# Which thickness of a film with (11-20) faces gives KBrO3 (R3m) the wanted electron affinity

This search sought the thickness of a film with (11-20) faces giving KBrO3 (R3m) an electron affinity of 2.489 eV, within 0.003 eV. All runs used PBEsol+D3 with SIESTA. The crystal structures had been relaxed with r2SCAN before these calculations. Runs were possible only at 8.9, 11.8, 14.8 and 17.8 Å.

The search started at 11.8 Å, which gave 2.412 eV. Since the result was too low and the direction was not yet known, a run at 14.8 Å was added. It returned 2.490 eV. This met the target: at 14.8 Å the result was 2.490 eV, after two runs.